Question: which of 8 crystals that contain iodine has an effective hole mass of 0.212 mₑ, within 0.050 mₑ? The effective hole mass is calculated for one candidate at a time with MS2 in VASP 6.6.1. Known values of the band gap, from earlier calculations, are as follows.

```
candidate   structure  band gap (eV)
CsSnIBrCl        Pmmm           0.32
CsI         CsCl type           4.55
Rb2CdI4        I4/mmm           1.92
In3I2Br         P-6m2           0.84
Cs2HI          P4/mbm           3.39
BiSeI            Pnma           1.76
KAs4IO6        P6/mmm           2.74
Bi4Se4I3Br         Pm           1.72
```

Earlier results for crystals that contain iodine show that those with a larger band gap mostly have a larger effective hole mass. This guides the choice of candidates.

First up is CsSnIBrCl, at 0.046 mₑ. That is too low, so a crystal with a larger band gap is next: In3I2Br, with a band gap of 0.84 eV. It gives 0.223 mₑ. That matches the target of 0.212 mₑ, and the search ends after two runs.